# Tuning the lattice parameter a of Hf2Nb3N5 (R-3m) through the pressure

The goal is to find the pressure at which the lattice parameter a of Hf2Nb3N5 (R-3m) comes to 3.1598 Å, give or take 0.0040 Å. The tool for this is PET-MAD-S 1.6, run in UPET. The calculations could be run only at 0, 5, 10 and 20 GPa.

A first run at 5 GPa returns 3.1796 Å. The value stands too high at this point. Because pressure usually shortens the lattice parameters, the right move is clear. The search goes to 20 GPa. There it finds 3.1220 Å. A straight line through the last two runs reaches the target at about 10.2 GPa. The nearest available setting is 10 GPa, which gives 3.1583 Å. That counts as a match for 3.1598 Å. The search stops after three runs.